Screening of crystals of space group Cm for a given band gap

Calculations with PBE in Quantum ESPRESSO are made for one candidate at a time to find which of 13 crystals of space group Cm has a band gap of 0.519 eV to within 0.100 eV. Candidates and their known mean atomic masses:

| candidate | mean atomic mass (u) |
|---|---|
| Ga2SiGeO7 | 32 |
| YNb | 91 |
| Si2GeC | 35 |
| NbW2Mo2 | 130 |
| CsRbNa2H4O4 | 28 |
| GaIn5As2N4 | 71 |
| Si7Ge4Sn3 | 60 |
| ZnIn4SnN6 | 61 |
| Hf3W4Si5 | 118 |
| Si4GeSn3 | 68 |
| ZrHf2SiO8 | 50 |
| SrCaSnPbO6 | 55 |
| MgGe2PbN4 | 54 |

Earlier results for crystals of space group Cm show that those with a higher mean atomic mass mostly have a smaller band gap. This guides the choice of candidates.

1. Si4GeSn3 is calculated first and gives 0.000 eV.
2. Below target. The next candidate, SrCaSnPbO6, has a lower mean atomic mass of 55 u and returns 0.980 eV.
3. A straight line through the last two results puts the target at a mean atomic mass of about 61 u. Of the remaining candidates, ZnIn4SnN6 (61 u) is nearest. It gives 0.000 eV.
4. Too low. Moving to a lower mean atomic mass, Si7Ge4Sn3 (60 u) is calculated and yields 0.261 eV.

Search stopped. Judging by the results and the rule that guided the search, the mean atomic mass of the wanted crystal should lie between 55 u and 60 u. None of the candidates left untried has a mean atomic mass in that range. The closest result came from Si7Ge4Sn3, at 0.261 eV. In total, four runs were made.